### Finding the biaxial strain in the (0001) plane at which Ti3CN2 (P-3m1) has a desired maximum zone-centre phonon frequency without LO shift

Calculations with PBE in the unnamed code were used to locate the biaxial strain in the (0001) plane at which the maximum zone-centre phonon frequency without LO shift of Ti3CN2 (P-3m1) came to 638.67 cm⁻¹, within 1.00 cm⁻¹. Only the settings 0, +0.5, +1 and +1.5 % were available for the calculations.

The first run, at +1 %, gave 629.52 cm⁻¹. With the value below the target and only one run available, the direction was unknown. A second run at +1.5 % gave 623.55 cm⁻¹. A straight line through the last two runs reached the target at about +0.23 %. The nearest available setting, 0 %, gave 641.65 cm⁻¹. The target lay between the results at 0 % and +1 %, so the next run was made at +0.5 %, between them. It gave 635.56 cm⁻¹. The results for 0 % and +0.5 %, adjacent among the available settings, enclosed the target of 638.67 cm⁻¹, but both missed the tolerance. With 641.65 cm⁻¹, 0 % was the closer of the two. A linear estimate between them located the target near +0.24 %.